## The density of crystals of space group I4/mmm: looking for a match

Here, 14 crystals of space group I4/mmm are candidates for a density of 13.8 g/cm³, with a tolerance of 0.3 g/cm³. Their densities are calculated singly with EAM, run in LAMMPS 22 Jul 2025, until one fits.

The table below gives the known mean atomic mass of every candidate.

```
candidate	mean atomic mass (u)
Au3Pd	174.3
CoAg2	91.6
W2Mo3	131.1
NiAg3	95.6
Fe2PdPt5	149.2
Cu2AgAu	108.0
Ag3Pd	107.5
TaNi3	89.3
Cu3Pd	74.3
TaW2Mo2	148.1
WMo8	105.7
W4Mo3	146.2
Co2NiPt5	144.0
W5Mo2	158.7
```

Previous results for crystals of space group I4/mmm reveal that the mean atomic mass and the density tend to rise together, those with a higher mean atomic mass mostly having a higher density. This helps to narrow the search. The search starts with Fe2PdPt5, which gives 17.8 g/cm³. The result exceeds the target, and the search turns to a lower mean atomic mass. The choice is Cu2AgAu, at 108.0 u, which yields 12.3 g/cm³. The last result lies below the target, which points to a crystal with a higher mean atomic mass. W2Mo3, at 131.1 u, produces 13.7 g/cm³. With this value close to 13.8 g/cm³, the search has found its crystal after three runs.